The question considered here is which of 13 crystals that contain tungsten reaches a mean nearest-neighbour distance of 2.3078 Å to within 0.0400 Å. Calculations in CP2K 2026.2 with PBE address it, candidate by candidate. The mean atomic mass of each candidate is already known and is listed in the following table.

| candidate | mean atomic mass (u) |
|---|---|
| Ta2WMo2 (I4mm) | 147.5 |
| TiTa4Al18W (Cmmm) | 60.0 |
| WSbO5 (Pnma) | 55.1 |
| TiV2W (Heusler) | 83.4 |
| W2MoS3O6 (Cmmm) | 54.7 |
| ZrTiW2Si4 (Pmm2) | 77.4 |
| W3MoS12 (P4/mmm) | 64.5 |
| Mg2WMoO8 (C2) | 38.0 |
| NbW (R-3m) | 138.4 |
| ZrWSi2Ge2 (C2) | 79.4 |
| RuWSi (half-Heusler) | 104.3 |
| BaSrWMoO6 (P4/mmm) | 60.1 |
| Ta3Pt5W2 (P4/mmm) | 188.6 |

Among crystals that contain tungsten, a higher mean atomic mass has generally been found to accompany a larger mean nearest-neighbour distance in earlier results. The selection of candidates is guided accordingly. For Ta3Pt5W2, the first crystal considered, the mean nearest-neighbour distance comes out as 2.7882 Å. The result is above the target, which points to a crystal with a lower mean atomic mass. For Ta2WMo2, with a mean atomic mass of 147.5 u, the value obtained is 2.7560 Å. To lower the result, a candidate with a lower mean atomic mass is selected, namely TiV2W (83.4 u). It yields 2.6832 Å. This value is too high, so a crystal with a lower mean atomic mass is considered next: W2MoS3O6, whose mean atomic mass is 54.7 u. It gives 2.0141 Å. A straight line through the last two results places the target at a mean atomic mass of about 67.3 u. Of the remaining candidates, W3MoS12 comes nearest, with 64.5 u, and it gives 2.3298 Å. With a value of 2.3298 Å, W3MoS12 lies within the tolerance of the target, and five runs suffice.